For Ni2SiGe (Pmc2_1), the question was at which biaxial strain in the (001) plane its strain normal to the plane would equal 1.544 %, within 0.300 %. It was answered with PBEsol calculations run in VASP 6.6.1. The settings open to the runs were limited to -2.4, -1.2, +1.2 and +2.4 %.

A first run was made at +2.4 %, giving -1.985 %.

The last value was too low. The next setting, -1.2 %, was taken from the side indicated by the fact that a crystal that is stretched in a plane usually gets thinner across it, and the run gave 1.495 %. Since this lay within the tolerance, the search was complete.